The target is a density of 18.50 g/cm³ for MnFeNi6 (Fm-3m), with a tolerance of 0.50 g/cm³. The setting varied is share of Ni replaced by Pt, and each point is calculated with PBEsol in the unnamed code. No settings other than 0, 33.3, 66.7, 83.3 and 100 % can be run.

A first calculation at 66.7 % returns 15.76 g/cm³. The result falls short of the target. A run at 83.3 % shows which way to move, giving 17.07 g/cm³.

The direction is right, so the search continues further, to 100 %, and obtains 18.41 g/cm³. With the result this close to 18.50 g/cm³, within the tolerance, no further runs are needed. The search took three runs.

For reference, the full sequence of runs is tabulated below.

```
share replaced (%)  density (g/cm³)
66.7                          15.76
83.3                          17.07
100                           18.41
```